## Which share of In replaced by Al gives InAs (zinc blende) the wanted lattice parameter a

At which share of In replaced by Al does the lattice parameter a of InAs (zinc blende) reach 5.68 Å, within 0.02 Å? We answer this with PET-OMAD-S calculations in UPET. Our setup supports runs at 0, 25, 50, 75 and 100 % only.

A first run at 25 % returns 5.99 Å. Too high, and with only one run the right direction is unclear, so we probe 0 %, which returns 6.09 Å. Reversing the direction, we try 75 % and get 5.78 Å. The last two runs, joined by a straight line, point to roughly 99 %. At 100 %, the nearest available setting, the result is 5.68 Å. This value falls within the tolerance, and the search concludes.